For Y2InN3 (P-3m1), the strain along [0001] under uniaxial stress is adjusted until the calculated band gap lies within 0.01 eV of 0.57 eV. All runs use LDA in CP2K. The set of permitted settings is restricted to -2, -1, 0, +1 and +2 %.

The search begins at +2 %, where the value obtained is 0.44 eV.

With +1 %, the next run gives 0.48 eV. This setting was chosen because the first run, made at the outermost available setting, gave a value below the target, which leaves settings on one side only.

Assuming a straight line through the last two results, the target lies near −1.3 %. The run is made at the closest available setting, −1 %, and gives 0.57 eV.

The result lies within the tolerance, so the search ends here.